Here the biaxial strain in the (0001) plane is varied until the calculated volume per atom of CdZnS2 (P3m1) lies within 0.06 Å³ of 21.68 Å³. All runs use PBEsol in VASP 6.6.1. Runs are possible only at the following settings: -2, -1, 0, +1 and +2 %.

The initial run is made at 0 % and returns 21.93 Å³. The value obtained so far is too high. Because stretching a crystal usually gives it more volume, the search moves to -1 %, which gives 21.65 Å³. The value is close enough to the target, and the workflow ends the search at this point.